At which strain along [0001] under uniaxial stress does the transverse strain of BaGa2H2 (P-3m1) come to -0.43 %, within 0.05 %? Calculations with PBEsol, run in GPAW, are used to find out. Runs can be carried out at -3, -1.5, +1.5 and +3 %, and nowhere in between.

Starting at -1.5 %, the result is 0.23 %.

At this stage the result is too high. It is known that a crystal that is stretched in one direction usually shrinks across it, so the search moved to +3 %, which gave -0.44 %.

This lies within the tolerance, so the search ends here.

By interpolation, a value of exactly -0.43 % corresponds to about +2.93 %.